## Maximum gap near the Fermi level among point defects in crystals that contain germanium

Here the candidates are 9 point defects in crystals that contain germanium, and the target is a maximum gap near the Fermi level of 0.34 eV within 0.06 eV. We compute it with PBE in GPAW 26.7.0 for one crystal at a time. Previous calculations have already given the change in volume per atom of all candidates, summarised below.

```
candidate  crystal structure                      defect  change in volume (%)
SiGeSnN4                  Cm  Sb-doped, cell of 28 atoms                 0.929
Si2GeC3                 P3m1                    6.25% Al                 0.689
NaGe3P3               Pmc2_1   S-doped, cell of 28 atoms                 0.403
SiGe5N8                  I-4  Sb-doped, cell of 28 atoms                 3.748
Ge2N2O                Cmc2_1                     16.7% H                 1.641
Hf2SiGeO8                I-4  In-doped, cell of 24 atoms                 1.804
HfGeSn2O8               Immm  In-doped, cell of 24 atoms                 1.419
Si5Ge                   P2/m  As-doped, cell of 24 atoms                -0.320
SiGe2                     Pm   B-doped, cell of 24 atoms                -3.684
```

For point defects in crystals that contain germanium, earlier results suggest a simple rule: a larger change in volume per atom usually means a larger maximum gap near the Fermi level. We let this rule steer the search.

The first calculation, for Sb-doped SiGeSnN4, gives 0.86 eV. That is too high, so the next candidate has a smaller change in volume per atom: As-doped Si5Ge, with -0.320 %. It gives 0.33 eV. This crystal matches the target of 0.34 eV, and the search ends after two runs.